Goal: find the biaxial strain in the (001) plane at which the density of ZrHf2SiO8 (I-4m2) reaches 6.922 g/cm³, within 0.010 g/cm³. We run r2SCAN calculations in VASP. The setup allows runs at -1.5, -0.75, 0, +0.75 and +1.5 % and at no other settings.

We start at 0 % and get 6.990 g/cm³.

So far the value is too high, and stretching a crystal usually lowers its density. This points to +0.75 % as the next setting. It gives 6.920 g/cm³. This meets the target of 6.922 g/cm³, so no further runs are needed.